In this exercise we search among 10 crystals of space group P4mm for one whose mean nearest-neighbour distance is 2.118 Å within 0.040 Å. Each candidate is calculated in turn with LAK in VASP.

The mean atomic mass is already known for every candidate and is listed in the table below.

```
candidate      mean atomic mass (u)
K2Ca2SbAs                        59
SrTiO3                           37
CsSrBrCl2                        74
Ti2GePbO6                        47
PbTiO3                           61
Ca2LaSiP                         56
TiPbSe3                          98
HfNbCr2N2                        67
Li4ZrTiSi2O10                    21
Ni2Ir2SiGe                      100
```

The search is guided by a trend seen in earlier results for crystals of space group P4mm. In these, the ones with a higher mean atomic mass mostly have a larger mean nearest-neighbour distance as well.

Beginning with PbTiO3, we find 2.001 Å.

We are below the target and therefore move to a higher mean atomic mass. For HfNbCr2N2, at 67 u, we find 2.141 Å.

We have therefore found the crystal we were looking for, after two runs in total.